# MgZn2CdS4 (P3m1): adjusting the biaxial strain in the (0001) plane to reach a set density

The task in this exercise is to find the biaxial strain in the (0001) plane that brings the density of MgZn2CdS4 (P3m1) to 3.87 g/cm³, to within 0.01 g/cm³, using r2SCAN as implemented in the unnamed code. Calculations are available only at the following settings: -2, -1, 0, +1 and +2 %.

Starting at +1 %, the calculation yields 3.73 g/cm³.

So far the result is too low. We know that stretching a crystal usually lowers its density. Following that, the next run uses 0 % and yields 3.78 g/cm³.

Drawing a straight line through the last two points gives an estimate of about −1.8 %. We run the nearest setting, −2 %, and get 3.88 g/cm³.

Here the result meets the target within the tolerance, and the search is complete after three runs.